Using HSE06 in the unnamed plane-wave code, we go through 11 crystals of space group R32 one by one, looking for a Young's modulus of 262 GPa within 20 GPa.

For each candidate, the formation energy from earlier calculations is as follows.

```
candidate,formation energy (eV/atom)
Al2Ru3Mo3,-0.25
VMo2N3,-0.63
TaW2N3,-0.44
Al5Mo,-0.27
TaV2N3,-1.29
Al2W3Mo3,-0.15
TaMo2N3,-0.60
TaNb2N3,-1.30
Pd3Se2,-0.40
Ta2VN3,-1.29
VW2N3,-0.53
```

For crystals of space group R32, earlier calculations suggest that the formation energy and the Young's modulus tend to move in opposite directions: a higher formation energy mostly means a lower Young's modulus. That guides which candidate to try.

Our first calculation is for VMo2N3 and gives 584 GPa. The result is too high, so the next formation energy should be higher. Al2Ru3Mo3 has -0.25 eV/atom. It gives 267 GPa. This is the crystal we were looking for, so the search stops here.